NaBiS2 (R-3m): setting the in-plane stress by changing the biaxial strain in the (0001) plane

For NaBiS2 (R-3m), the biaxial strain in the (0001) plane is changed until the in-plane stress is 1.6 GPa, within 0.2 GPa. All runs are done with PBEsol in VASP. Only the values -1.6, -0.8, +0.8 and +1.6 % can be sampled in the calculations.

A first run at -1.6 % yields -1.6 GPa.

The value is too low at this point. We moved to -0.8 %, since more stretching needs more tensile stress. The new value is -0.8 GPa.

A straight line through the last two runs reaches the target at about +1.60 %. The nearest available setting is +1.6 %, which gives 1.5 GPa.

This meets the target of 1.6 GPa within the tolerance. The search ends.

The table below lists all runs in the order in which they were made.

```
strain (%)  in-plane stress (GPa)
-1.6                         -1.6
-0.8                         -0.8
1.6                           1.5
```